We search 15 films that contain gallium for a work function of 4.36 eV, within 0.05 eV, with one PBEsol calculation in VASP per candidate.

From earlier calculations, the candidates have the following mean nearest-neighbour distances.

```
candidate         crystal structure                     film  mean nearest-neighbour distance (Å)
ZnGaNi2(110)                 P4/mmm                   10.1 Å                                2.432
GaAlP2(001)                    Pmmn                   21.6 Å                                2.491
Al2Ga3Sb4As(010)                 Cm                    6.4 Å                                2.575
GaFe2N(100)                    P2_1                   12.2 Å                                1.936
AlGaNiPd(110)                  P4mm                    8.3 Å                                2.468
Al3Ga2Ir5(110)                    –  11 Å, Ga at the surface                                2.542
AlGaRu2(110)                 P4/mmm                    6.3 Å                                2.551
Sc2HfNbGa4(110)                   –   8 Å, Hf at the surface                                2.838
LaGaSb2(110)                 C222_1                    8.5 Å                                2.852
GaIn2(010)                     Fmmm                    9.5 Å                                3.022
AlGa2Sb2As(100)               I-4m2                   10.7 Å                                2.730
GaNi6Ge(111)                      –   8 Å, Ge at the surface                                2.464
ScNbGa2(110)                      –   8 Å, Nb at the surface                                2.806
LaGaGe(11-20)                     –   8 Å, Ge at the surface                                2.738
La2MnGa6(111)                 Fm-3m                    5.1 Å                                2.613
```

Since earlier results for films that contain gallium show that a larger mean nearest-neighbour distance mostly goes with a smaller work function, the choice follows this trend. The first candidate, Sc2HfNbGa4(110), gives 3.69 eV. The value falls short of the target, so Al3Ga2Ir5(110), with a smaller mean nearest-neighbour distance of 2.542 Å, comes next and gives 5.08 eV. From the last two results, a straight line suggests a mean nearest-neighbour distance of about 2.695 Å. AlGa2Sb2As(100), with 2.730 Å, is nearest among the rest and gives 4.38 eV. This result is within tolerance of the target, so this is the crystal sought.